The pressure at which the electron mean free path at 300 K of CoSn (P6/mmm) reaches 15.9 nm, within 0.2 nm, is sought by calculations with PBEsol in the unnamed code. No settings other than 0, 5, 10 and 20 GPa were considered in the runs.

At 0 GPa, the first run yields 14.5 nm. A value that is too low was obtained in the first run, which used the extreme setting. Only one side is therefore left, and 10 GPa is run next, giving 17.2 nm. A straight line through the last two runs reaches the target at about 5.2 GPa. The nearest available setting, 5 GPa, gives 15.9 nm. This result lies within the tolerance, so no further runs are made.

All runs described above are listed below in the order in which they were made.

| pressure (GPa) | electron mean free path at 300 K (nm) |
|---|---|
| 0 | 14.5 |
| 10 | 17.2 |
| 5 | 15.9 |